To find the biaxial strain in the (10-10) plane that brings the volume per atom of In4AsP3 (R-3m) to 21.680 Å³ within 0.030 Å³, runs with MACE-MPA-0 in MACE are made at several settings. Runs could be performed at -2.4, -1.6, -0.8 and 0 % and at no other settings.

Starting at -2.4 %, the value obtained is 21.135 Å³. The value so far was too low. Since stretching a crystal usually gives it more volume, the next run moved to -0.8 %, which gave 21.486 Å³.

The last two runs, joined by a straight line, point to about +0.08 %. The closest available setting, 0 %, gives 21.667 Å³. Since this is within the tolerance of the target value, the search was complete after three runs.